## Search for a given maximum zone-centre phonon frequency without LO shift in crystals of space group R-3

The search covers 10 crystals of space group R-3 for a maximum zone-centre phonon frequency without LO shift of 197.4 cm⁻¹, within 20.0 cm⁻¹. Each candidate is run separately with PET-MAD-S 1.6 in UPET.

The table lists the bulk modulus of each candidate, as known from earlier calculations.

```
candidate  bulk modulus (GPa)
LiBiBr6                    14
ZnGeO3                    191
TiZnI6                     25
ZnSnO3                    170
ZnSiO3                    212
Zr3CN                     167
GaInF6                     33
TiZnBr6                    28
TeSO6                     160
Li2VSbO6                  163
```

Earlier results for crystals of space group R-3 show that a higher bulk modulus mostly goes with a higher maximum zone-centre phonon frequency without LO shift, which guides the choice.

First up is Li2VSbO6, at 832.7 cm⁻¹.

This is too high. The next candidate should have a lower bulk modulus. TiZnI6, at 25 GPa, gives 195.6 cm⁻¹.

With 195.6 cm⁻¹, TiZnI6 meets the target of 197.4 cm⁻¹ after two runs.